The question here is what biaxial strain in the (0001) plane brings the band gap of GaSe (P6_3/mmc) to 0.481 eV, to within 0.030 eV. Calculations with PBE+D3(BJ) in GPAW answer it. The settings we could run are 0, +0.8, +1.6 and +2.4 %. Nothing in between was computed.

Starting at 0 % gives 0.846 eV.

The value from the first run is too high, and that run used the end setting of the range. So the only settings worth trying are on the opposite side. With +0.8 % the result is 0.662 eV.

A linear estimate gives about +1.59 %. The closest available setting is +1.6 %, with 0.484 eV.

That is within the tolerance, so the search stops here.